**Finding the biaxial strain in the (001) plane at which AlCu3Ag3Sn (Pm) reaches a given density**

The question is at which biaxial strain in the (001) plane the density of AlCu3Ag3Sn (Pm) reaches 8.76 g/cm³, within 0.01 g/cm³. I answered it with r2SCAN calculations in the unnamed plane-wave code. Settings other than 0, +1.2, +2.4 and +3.6 % cannot be run.

Starting at 0 % gives 8.81 g/cm³.
The value so far is too high. Since stretching a crystal usually lowers its density, the next run was +1.2 %, which gave 8.76 g/cm³.
This lies within the tolerance of the target, which ends the search.